The thickness of a film with (10-10) faces at which NiPdSi (P-62m) attains a chosen density of states near the Fermi level

We next determine the thickness of a film with (10-10) faces that gives NiPdSi (P-62m) a density of states near the Fermi level of 0.413 states/eV per atom, within 0.006 states/eV per atom, through a series of PBE calculations in VASP 6.6.1. Runs are available at 5.3, 10.6, 15.9 and 21.2 Å and at no other settings.

Our first calculation was done at 10.6 Å. It yields 0.345 states/eV per atom.

This is too low, and a single run does not tell us which way to go, so we made a second run at 5.3 Å. It gives 0.417 states/eV per atom. This is within the tolerance of the target value, so the search ends here after two runs.